Setting the density of NiPtGe2 (Pmc2_1) through the choice of biaxial strain in the (001) plane

At which biaxial strain in the (001) plane does the density of NiPtGe2 (Pmc2_1) come to 10.910 g/cm³, within 0.010 g/cm³? This is determined with PBE in VASP 6.6.1. Computations were restricted to -2.4, -1.6, -0.8 and 0 %.

The first run, at −2.4 %, gives 11.040 g/cm³. As stretching a crystal usually lowers its density and the result so far is too high, the search moves to −0.8 %, giving 10.905 g/cm³.

The result matches the target of 10.910 g/cm³ within tolerance, and no further runs are needed. Exactly 10.910 g/cm³ corresponds, by interpolation between runs, to about −0.859 %.